This report covers a search for the biaxial strain in the (0001) plane that gives Zn3SeS2 (P3m1) a mean nearest-neighbour distance of 2.363 Å within 0.001 Å, based on r2SCAN calculations in VASP. No settings other than 0, +1.5, +3 and +4.5 % can be run.

The initial calculation is made at 0 % and returns 2.355 Å. The result so far is too low, and stretching a crystal usually moves its atoms apart. On that basis the search continues with +3 %, which returns 2.371 Å.

The last two runs, joined by a straight line, point to roughly +1.5 %. Run at +1.5 %: 2.363 Å. This agrees with the target within tolerance, which ends the search.